Runs with r2SCAN in VASP 6.6.1 are used to find the biaxial strain in the (11-20) plane that brings the density of Ga7Sb3P4 (R3m) to 4.827 g/cm³, within 0.010 g/cm³. The choice is limited to -1.5, -0.75, 0, +0.75 and +1.5 %, since runs are possible only there.

The search starts at 0 %, which gives 4.875 g/cm³.

So far the result is too high, and stretching a crystal usually lowers its density. The search therefore continues with +0.75 %, giving 4.824 g/cm³.

That is close enough to 4.827 g/cm³. The search needed two runs in all.